This work finds, by MACE-MPA-0 calculations with MACE 0.3.16, the biaxial strain in the (010) plane for which the in-plane stress of BaSrRu2O6 (Imm2) equals 2.19 GPa to within 0.20 GPa. We considered exclusively the values -1, -0.5, +0.5 and +1 %.

We start at -1 % and obtain -2.38 GPa. At this stage the result is too low. It is known that more stretching needs more tensile stress. The search therefore moves to -0.5 %, which yields -1.17 GPa.

Next comes +1 %, the setting closest to the linear estimate of about +0.89 %. It gives 2.20 GPa. The search ends at +1 % with 2.20 GPa, after three runs.